Finding the biaxial strain in the (001) plane that gives Al2GaBP4 (Pm) a target density

The aim is to find the biaxial strain in the (001) plane at which Al2GaBP4 (Pm) has a density of 2.819 g/cm³ (tolerance 0.006 g/cm³). Calculations were run with GFN1-xTB in tblite. The available settings are limited to -2, -1, 0, +1 and +2 %.

Starting at -2 %, the value obtained is 2.851 g/cm³. The current value is too high, and stretching a crystal usually lowers its density. The search therefore continued with -1 %, which produced 2.820 g/cm³. The value is accepted, being within the tolerance, and the search ends.